The density of AlNi (CsCl type) as a function of strain along [111] under uniaxial stress

The aim was to find the strain along [111] under uniaxial stress at which the density of AlNi (CsCl type) came to 5.891 g/cm³, within 0.010 g/cm³. The runs used PET-OMat-S in UPET. Only a fixed set of settings was available for the simulations: -1.5, 0, +1.5 and +3 %.

At +1.5 %, the starting point, the result was 5.867 g/cm³. With the current value too low, the search drew on a basic fact: stretching a crystal usually lowers its density. Following it, the next run was made at 0 % and gave 5.920 g/cm³. In the end the target of 5.891 g/cm³ was bracketed but not met. The results for the neighbouring settings 0 % and +1.5 % both fell outside the tolerance, with +1.5 % nearer at 5.867 g/cm³. Joining them with a straight line gave an estimate of about +0.8 % for the point where the target would be reached.